The question was which of 13 films that contain oxygen has an electron affinity of 1.2 eV, to within 0.1 eV. I calculated the electron affinity for one candidate at a time with PBEsol in GPAW. For the geometries, I used structures that had been relaxed with HSE06 beforehand.

For each candidate, the band gap is known from earlier work, and I've listed it below.

```json
[
  {"candidate": "GaHO2(010)", "crystal structure": "Pnma", "film": "4.5 Å", "band gap (eV)": 2.9},
  {"candidate": "BeO(101)", "crystal structure": "P4_2/mnm", "film": "4.6 Å", "band gap (eV)": 5.8},
  {"candidate": "SrTa2O6(11-20)", "crystal structure": "P-31m", "film": "7.9 Å", "band gap (eV)": 4.1},
  {"candidate": "YTaO4(110)", "crystal structure": "C2/c", "film": "9.5 Å", "band gap (eV)": 3.7},
  {"candidate": "TiO2(101)", "crystal structure": "I4_1/amd", "film": "7.0 Å", "band gap (eV)": 2.7},
  {"candidate": "ZrGe2O6(10-10)", "crystal structure": "P-31m", "film": "12.7 Å", "band gap (eV)": 2.8},
  {"candidate": "TaGaO4(010)", "crystal structure": "P2/c", "film": "16.7 Å", "band gap (eV)": 3.1},
  {"candidate": "ScVO4(101)", "crystal structure": "I4_1/a", "film": "13.2 Å", "band gap (eV)": 2.6},
  {"candidate": "Li2O(311)", "crystal structure": "antifluorite", "film": "13.8 Å", "band gap (eV)": 3.0},
  {"candidate": "HfGeO4(101)", "crystal structure": "I4_1/a", "film": "4.4 Å", "band gap (eV)": 3.4},
  {"candidate": "NbAlO4(010)", "crystal structure": "P2_12_12", "film": "9.9 Å", "band gap (eV)": 2.2},
  {"candidate": "HfO2(110)", "crystal structure": "P2_1/c", "film": "10.8 Å", "band gap (eV)": 3.9},
  {"candidate": "TeO2(100)", "crystal structure": "P4_12_12", "film": "9.7 Å", "band gap (eV)": 2.8}
]
```

I chose candidates with one trend in mind: in earlier results for films that contain oxygen, those with a larger band gap tend to have a smaller electron affinity. I started with HfGeO4(101), which came out at 3.6 eV. With the result too high, I turned to SrTa2O6(11-20), which has a larger band gap (4.1 eV), and obtained 3.4 eV. Since the result is above the target, I picked BeO(101), whose band gap is larger, at 5.8 eV. It came out at 1.1 eV. So this is the crystal in question, and the search ended after three runs.